Pressure required for a given maximum zone-centre phonon frequency without LO shift of InN (rock salt)

For InN (rock salt), the pressure is varied until the calculated maximum zone-centre phonon frequency without LO shift equals 278.19 cm⁻¹ within 3.00 cm⁻¹. All runs use PBE in CP2K 2026.2. Only the following settings can be evaluated: 0, 3, 6 and 12 GPa.

The starting point is 0 GPa. The result there is 242.01 cm⁻¹. The first run, at the extreme setting, fell short of the target. The search is thus confined to one side, and the next run, at 6 GPa, gives 279.02 cm⁻¹. This meets the tolerance, and the search is complete after two runs.